## Crystals with the zinc-blende structure: a search by elastic constant C44

Which of these 9 crystals with the zinc-blende structure has an elastic constant C44 of 23.73 GPa, within 2.00 GPa? We calculate the elastic constant C44 for one candidate at a time, using PET-OMat-S in UPET. Earlier calculations give us the mean nearest-neighbour distance of every candidate, listed here:

| candidate | mean nearest-neighbour distance (Å) |
|---|---|
| ZnSe | 2.485 |
| AlAs | 2.483 |
| SnC | 2.201 |
| ZnO | 2.004 |
| GaBi | 2.803 |
| ZnTe | 2.677 |
| CuSe | 2.378 |
| GePb | 2.793 |
| ZnS | 2.359 |

To choose well, we use what earlier results show for crystals with the zinc-blende structure, namely that a larger mean nearest-neighbour distance mostly comes with a lower elastic constant C44.

The first candidate is GePb, which gives 26.57 GPa. Since the result is too high, the next candidate should have a larger mean nearest-neighbour distance. We take GaBi (2.803 Å) and get 24.15 GPa. With 24.15 GPa for GaBi, we have reached the target of 23.73 GPa, after two runs.